Matching the band gap to a target across single layers

Among 10 single layers, which reaches a band gap of 2.437 eV to within 0.090 eV? Unnamed-code calculations with r2SCAN+D4, one candidate at a time, will tell. For every candidate, the mean nearest-neighbour distance is already available from previous calculations and is listed below.

```
candidate     mean nearest-neighbour distance (Å)
BN                                         1.4428
GaN                                        1.8349
In2TeSe                                    2.7422
In4TeSeS2                                  2.5838
Hg2AsI                                     2.6776
AlIn5TeSe3S2                               2.5335
NaLuAsCl                                   2.7819
Al5InTeSe3S2                               2.4215
Ga4TeSeS2                                  2.3919
AlN                                        1.7911
```

Earlier results for single layers show that those with a larger mean nearest-neighbour distance mostly have a smaller band gap. This guides the choice of candidates.

The first candidate is In4TeSeS2, with a band gap of 1.829 eV. Too low, so next comes a crystal with a smaller mean nearest-neighbour distance: Ga4TeSeS2, at 2.3919 Å. It gives 1.971 eV. Linear estimate: mean nearest-neighbour distance ≈ 1.7621 Å. Closest remaining candidate: AlN, at 1.7911 Å. Result: 3.469 eV. Above the target. Next is GaN, whose mean nearest-neighbour distance is larger at 1.8349 Å, with a result of 2.767 eV. After four runs, the search ends without a match. The results so far and the search rule place the wanted mean nearest-neighbour distance between 1.8349 Å and 2.3919 Å, but none of the untried candidates falls in that range. The closest result was that of GaN, at 2.767 eV.